**Locating a target band gap within crystals of space group P3m1 that contain nitrogen**

The question is which of 12 crystals of space group P3m1 that contain nitrogen has a band gap equal to 2.7 eV to within 0.2 eV. Candidates are calculated one after another with PBEsol, using VASP. The candidates and their volume per atom, as obtained in earlier calculations:

| candidate | volume per atom (Å³) |
|---|---|
| Al7GaN8 | 10.6 |
| GaAlN2 | 10.9 |
| ScAl15N16 | 10.7 |
| GaN | 11.4 |
| AlGa7N8 | 11.2 |
| Ga2SbN | 18.5 |
| Ta2N | 13.2 |
| GaInN2 | 13.4 |
| GaIn3N4 | 14.4 |
| ScAl7N8 | 10.9 |
| Ga2AsN | 16.7 |
| AlIn7N8 | 14.8 |

Selection rule, valid for crystals of space group P3m1 that contain nitrogen: a larger volume per atom mostly indicates a smaller band gap, according to earlier results.

1. Candidate 1: Ga2SbN. Calculated band gap: 0.0 eV.
2. To raise the result, GaIn3N4 is chosen, whose volume per atom is smaller (14.4 Å³). Its value is 0.0 eV.
3. Below target. Selecting a smaller volume per atom: ScAl15N16, volume per atom 10.7 Å³, result 4.0 eV.
4. A straight line through the last two results puts the target at a volume per atom of about 11.9 Å³. Of the remaining candidates, GaN (11.4 Å³) comes nearest. It gives 1.9 eV.
5. Assuming a linear relation between the last two points gives 11.1 Å³. The remaining candidate closest to this in volume per atom is AlGa7N8 (11.2 Å³). Its value is 2.1 eV.
6. Since the value falls short of the target, the search moves to a smaller volume per atom. GaAlN2, at 10.9 Å³, gives 2.7 eV.

This is the crystal that was looked for. No further candidates are examined.